# Search over strain along [100] under uniaxial stress for a target volume per atom of InPb4Te5 (I4/mmm)

This search looks for the strain along [100] under uniaxial stress that gives InPb4Te5 (I4/mmm) a volume per atom of 34.55 Å³, within 0.02 Å³. All runs use MACE-MPA-0 in MACE. Calculations can be done for -3, -2, -1 and 0 % and for no other settings.

Run 1, at 0 %: 34.65 Å³. The result is too high. From physics, stretching a crystal usually gives it more volume. That points to -1 % as the next setting. -1 % gives 34.54 Å³. The target was 34.55 Å³. This result is within the tolerance. No further runs are needed. An interpolated estimate for exactly 34.55 Å³: about -0.91 %.